A value of the pressure is sought for which TiNi2Sn (Heusler) has a mean nearest-neighbour distance of 2.6032 Å, within 0.0020 Å. The mean nearest-neighbour distance is calculated with PBEsol using GPAW. Runs are limited to the following settings: 0, 2, 4, 6 and 8 GPa.

The initial run is carried out at 0 GPa and gives 2.6136 Å. Because pressure usually brings the atoms closer together, a value that is too high indicates on which side the search should continue. Accordingly, 4 GPa is tried next, and 2.5949 Å is obtained.

A straight line through the last two runs reaches the target at about 2.2 GPa. The nearest available setting, 2 GPa, gives 2.6040 Å. With this result inside the tolerance, the search is complete after three runs.